For SiP2O7 (P2_1/c), we look for the share of P replaced by As that brings the Debye temperature to 695 K, within 10 K. Each run uses MACE-MPA-0 in MACE 0.3.16. Here the calculations cover 25, 50, 75 and 100 % and no other settings.

Running first at 25 %, we get 774 K. Starting at an end of the range, we get a value that is too high. That leaves one direction to search in. 75 % comes next and gives 632 K. We take a linear estimate through the last two runs: about 53 %. The nearest available setting, 50 %, gives 696 K. That falls inside the tolerance around the target, and we are done after three runs.